Among 15 crystals of space group C2/m, we look for one whose band gap is 2.66 eV, allowing 0.10 eV. Each candidate's band gap is calculated in turn using PBEsol in CP2K 2026.2. Before these calculations, the structures were relaxed with PBE, which is not the method used for the values themselves.

The following list gives the known mean atomic mass for all candidates.

| candidate | mean atomic mass (u) |
|---|---|
| TiO2 | 27 |
| PdPtTe2 | 139 |
| W3Si4Ge2 | 90 |
| Ca2ZrTeO6 | 39 |
| NiCu5 | 63 |
| Cu5Pd | 71 |
| SiGeSn2O8 | 39 |
| Ca2TiTeO6 | 35 |
| SiGe | 50 |
| Ti2NbN3 | 38 |
| Pt3Te2Se4 | 128 |
| Ca2HfTeO6 | 48 |
| Ba4TaGaO8 | 66 |
| Ca2SnTeO6 | 42 |
| ZnSnO3 | 46 |

To decide which candidate to try, we rely on earlier results for crystals of space group C2/m, in which those with a higher mean atomic mass mostly have a smaller band gap. We start with NiCu5 and obtain a band gap of 0.00 eV. The result is too low, so we pick TiO2, which has a lower mean atomic mass of 27 u. Its calculation gives 2.69 eV. This crystal satisfies the target of 2.66 eV, which ends the search.